# Finding a target band gap among crystals of two elements

The goal is to find, among 11 crystals of two elements, one with a band gap of 5.374 eV ± 0.200 eV. Each candidate is calculated with HSE06 in the unnamed code. Before these calculations, all structures had been relaxed with r2SCAN.

The candidates and their known mean atomic masses are listed here.

| candidate | mean atomic mass (u) |
|---|---|
| TiPd3 (Cu3Au type) | 91.78 |
| VRh3 (P6_3/mmc) | 89.92 |
| InTe (I4/mcm) | 121.21 |
| In6Rh (P4/mmm) | 113.12 |
| ZnSe (R3m) | 72.18 |
| AlN (wurtzite) | 20.49 |
| Si3Sn (Fmm2) | 50.74 |
| Nb2Se5 (C2/m) | 82.95 |
| Lu2O3 (C2/m) | 79.59 |
| CaO (rock salt) | 28.04 |
| Au3Pt (P-6m2) | 196.50 |

Among crystals of two elements, a higher mean atomic mass has mostly gone with a smaller band gap in earlier results. The search uses this to pick candidates. The first candidate is ZnSe, with a band gap of 2.464 eV. Below the target, so the search turns to a lower mean atomic mass. AlN, at 20.49 u, yields 5.600 eV. A linear estimate from the last two results points to a mean atomic mass near 24.22 u. The closest remaining candidate is CaO, at 28.04 u, with a result of 5.313 eV. It is the crystal that was looked for, found after three runs.